**Matching a target minimum direct gap in Si5GeN8 (Pm) by varying the biaxial strain in the (001) plane**

For Si5GeN8 (Pm), the aim is a minimum direct gap of 4.442 eV within 0.010 eV. The biaxial strain in the (001) plane is varied, and each setting is calculated with vdW-DF2 in SIESTA 5.4.2. The crystal structures used here had been relaxed beforehand with PBEsol. We were able to run the calculations at -1.6, -0.8, 0, +0.8 and +1.6 %, and at no other settings.

Starting at +1.6 %, we obtain 4.179 eV. Since the value from the first run is too low and that run already used the end of the range, every remaining candidate lies on one side. The next candidate, +0.8 %, gives 4.275 eV.

A straight line through the last two runs reaches the target at about -0.59 %. The nearest available setting is -0.8 %, which gives 4.407 eV. Drawing a straight line through the two most recent points gives roughly -1.22 % for the target. The closest setting we can use is -1.6 %, and it yields 4.437 eV. This lies within the tolerance, which completes the search.